Calculations with PBEsol in VASP tell us at which pressure the lattice parameter a of Hf (hcp) equals 3.128 Å within 0.002 Å. Only the settings 0, 1.5, 3 and 4.5 GPa are available for a run, and the search stays within them.

Starting at 1.5 GPa, we find 3.142 Å.

At this point the value is too high. The next run uses 3 GPa, because pressure usually shortens the lattice parameters, and it gives 3.128 Å.

The result falls within the tolerance, which completes the search.